The aim is a volume per atom of 24.73 Å³ (tolerance 0.02 Å³) for YZrHf2 (Pmm2), to be reached by adjusting the strain along [001] under uniaxial stress. All runs are carried out with SIESTA at the PBE level. Runs are limited to the following settings: 0, +1.2, +2.4 and +3.6 %.

The initial run is carried out at +2.4 % and gives 24.88 Å³. So far the value is too high. It is known that stretching a crystal usually gives it more volume, and the search is therefore moved to 0 %, where 24.58 Å³ results. The last two runs, joined by a straight line, put the target at roughly +1.2 %. The run is made at +1.2 %, the nearest available setting, and gives 24.73 Å³. The run at +1.2 % gives 24.73 Å³, which satisfies the target. In all, three runs were required.